Using GPAW at the PBEsol level, I search for the pressure that brings the mean nearest-neighbour distance of TlAuPd2 (P4_2/mmc) to 2.783 Å, with a tolerance of 0.002 Å. The settings available to me were 0, 2, 4 and 6 GPa, and I have no results in between.

My first run, at 6 GPa, gives 2.773 Å. At this point my result was too low. It is known that pressure usually brings the atoms closer together, so the next setting I chose was 2 GPa, and it yielded 2.794 Å. Following a straight line through the last two runs, the target should lie near 4.1 GPa. The nearest available setting, 4 GPa, gives 2.784 Å. This is close enough to 2.783 Å to meet the tolerance, and I stopped there.